Which of the 15 crystals of space group P4/mmm reaches a density of 9.34 g/cm³, within 0.20 g/cm³? The candidates are calculated in turn with r2SCAN, using VASP 6.6.1.

The table below lists the candidates together with their mean atomic mass, which is already known.

| candidate | mean atomic mass (u) |
|---|---|
| ScP2S4I | 45.3 |
| LiHgO | 74.5 |
| Sr2SnPbO6 | 59.7 |
| GaCu | 66.6 |
| YAl2InAs4 | 69.7 |
| ZrHfRu4Si4 | 78.6 |
| TaNbGa6 | 86.5 |
| BaSrCo2O6 | 43.9 |
| NaSn | 70.8 |
| LaTiAl2O6 | 33.7 |
| LiZr2AlO6 | 31.2 |
| La2GePbO6 | 65.4 |
| RbLiTa2O6 | 55.0 |
| Al3Cu2Pt | 67.2 |
| InAg2Au | 131.9 |

The choice is guided by earlier results for crystals of space group P4/mmm, which show that those with a higher mean atomic mass mostly have a higher density. We begin with InAg2Au, which gives 11.88 g/cm³. The result exceeds the target. The next candidate therefore has a lower mean atomic mass: TaNbGa6 (86.5 u), which gives 9.21 g/cm³. With this value the target of 9.34 g/cm³ is met within the tolerance, and this crystal is taken as the one sought.